The aim was to find the pressure for which the minimum direct gap of NaAuTe4 (P2/c) equals 0.87 eV within 0.03 eV. All runs used LAK in VASP 6.6.1. The structures entering these calculations had been optimized with r2SCAN. Calculations are available only at the following settings: 0, 2, 4 and 8 GPa.

The first setting, 0 GPa, gives a value of 1.09 eV. A value above the target at the limiting setting restricted the search to the settings on the opposite side. Accordingly, 2 GPa was chosen for the second run, and it gave 0.93 eV. The last step went in the right direction but not far enough, so the next run was made further on, at 4 GPa. It gives 0.77 eV. Neither 2 GPa nor 4 GPa, although adjacent and bracketing the target of 0.87 eV, yields a result within the tolerance. The closest is obtained with 2 GPa, at 0.93 eV. A linear estimate between the two results gives about 2.8 GPa for the point at which the target would be met.

For reference, all calculations are collected below in the sequence in which they were carried out.

| pressure (GPa) | minimum direct gap (eV) |
|---|---|
| 0 | 1.09 |
| 2 | 0.93 |
| 4 | 0.77 |